The question to be answered is which of 10 crystals that contain oxygen has a density of 4.96 g/cm³, within 0.20 g/cm³. The density is calculated for one candidate at a time with PET-OMat-S+D3(BJ) in UPET 0.3.1.

For all candidates, the mean atomic mass is known in advance. The values are as follows.

| candidate | structure | mean atomic mass (u) |
|---|---|---|
| Si3GeO8 | C2 | 23.74 |
| KSrCO3F | P-6m2 | 29.39 |
| ScInO3 | P6_3/mmc | 41.55 |
| GaIn3O6 | R3 | 51.02 |
| ZrHfO4 | P2_1/m | 55.62 |
| CoRh2O4 | spinel | 46.96 |
| KNa2CuO2 | I4mm | 30.10 |
| LaBiS2O | P4/nmm | 85.60 |
| Y2O3 | R3m | 45.16 |
| Ti3GeO8 | P312 | 28.69 |

Earlier results for crystals that contain oxygen show that those with a higher mean atomic mass mostly have a higher density. This is used to guide the choice of the next candidate.

The first candidate chosen is KSrCO3F. Its density is calculated as 3.00 g/cm³. The value lies below the target. A candidate with a higher mean atomic mass is therefore needed, and Y2O3, with 45.16 u, is calculated, giving 4.96 g/cm³. Since the target of 4.96 g/cm³ is met within the tolerance, this crystal is taken as the answer.